## Finding the share of N replaced by P at which YN (rock salt) reaches a target transverse speed of sound

For YN (rock salt), which share of N replaced by P brings the transverse speed of sound to 3.64 km/s? We accept a result within 0.05 km/s. Calculations are done with PBE, using VASP 6.6.1. Only 0, 25, 50, 75 and 100 % can be used as settings.

The first run is at 50 %. It gives 4.00 km/s.
The result lies above the target. To see which way to move, we run at 75 %. The value there is 3.81 km/s.
The last two runs define a straight line. It meets the target at roughly 97 %. At 100 %, the nearest setting, we get 3.67 km/s.
This is within the tolerance. The search ends after three runs.